Calculations at the PET-OMat-S level in UPET are used here to find at which biaxial strain in the (001) plane the density of Si7C (Cm) equals 2.496 g/cm³, within 0.005 g/cm³. The available settings are -1.5, -0.75, 0, +0.75 and +1.5 %, and runs at settings in between are not possible.

Starting at 0 %, the calculation gives 2.476 g/cm³.

So far the result is too low. It is known that stretching a crystal usually lowers its density. Following this, the search moves to -0.75 % and obtains 2.499 g/cm³.

Here the result falls within the tolerance around the target 2.496 g/cm³, and the search ends.

An interpolation between the runs gives about -0.652 % for exactly 2.496 g/cm³.